This section determines the biaxial strain in the (0001) plane for which EuZn2SeC (P3m1) attains a density of 7.08 g/cm³, to within 0.01 g/cm³, using MACE-MPA-0 calculations in MACE 0.3.16. Only the settings -3, -2, -1 and 0 % are available for the runs.

As a starting point, a run at 0 % yields 6.93 g/cm³.

So far the value is too low. Since stretching a crystal usually lowers its density, the next setting should lie on the side that corrects this, and -2 % was chosen. It gave 7.09 g/cm³. This is close enough to the target to end the search, which took two runs in total.